Selection from crystals of space group Cc by band gap

Calculations with HSE06 in VASP 6.6.1 were used to find, among 12 crystals of space group Cc, one whose band gap is 0.828 eV, within 0.200 eV. One candidate was calculated at a time. The crystal structures had been relaxed with r2SCAN before these calculations were made. The mean atomic mass is already known for every candidate and is listed below:

```
candidate	mean atomic mass (u)
Zr2N2O	45.29
Ga2Se3	75.27
Na4FeO3	24.48
Si3GeC2	30.15
Nb3AsP2	69.26
SnSeS	76.58
Cu2GeSe3	72.77
MgZnSeS	50.18
AlB2N3	15.10
NaH3SO5	13.81
Si3Ge4Sn	61.69
Si3Ge2SnN8	32.88
```

For crystals of space group Cc, a higher mean atomic mass has been found in earlier results to go mostly with a smaller band gap. The choice was guided by this.

The first calculation was done for Nb3AsP2 and gave a band gap of 0.000 eV.

Too low, so the search moved to a lower mean atomic mass, choosing Si3Ge4Sn at 61.69 u. It gave 0.654 eV.

A value of 0.654 eV was obtained for Si3Ge4Sn, which meets the target of 0.828 eV. Two runs were needed in all.